The goal is a bulk modulus of 29.17 GPa, within 6.00 GPa, among 10 crystals of four elements. The candidates are calculated one by one with PET-OMAD-S in UPET 0.3.1. Earlier calculations already give the formation energy of each candidate, as listed in the table below.

```
candidate           formation energy (eV/atom)
Zr2Ge2SeS (P4mm)                       -1.2032
BiSb3Te4S2 (Cm)                        -0.1816
GaB2SbAs2 (P3m1)                        0.1526
Sc2TaNbN4 (P-6m2)                      -1.6992
AlBAsN (R3m)                           -0.6110
TaNbRe2Si8 (P-1)                       -0.4870
YScInN3 (Cmmm)                         -1.2027
MgCu2GeSe4 (I-4)                       -0.4598
Mg2HgTe2Se (I-4m2)                     -0.6996
MgGa2GeN4 (I-4)                        -0.6256
```

For crystals of four elements, earlier results suggest that the formation energy and the bulk modulus mostly move in opposite directions, so those with a higher formation energy tend to have a lower bulk modulus. This guides the choice. Starting with AlBAsN, the bulk modulus is 146.85 GPa. Because the result is too high, we choose BiSb3Te4S2 next, whose formation energy of -0.1816 eV/atom is higher. Its value is 26.19 GPa. That matches the target of 29.17 GPa closely enough, and this crystal is the one the search was after.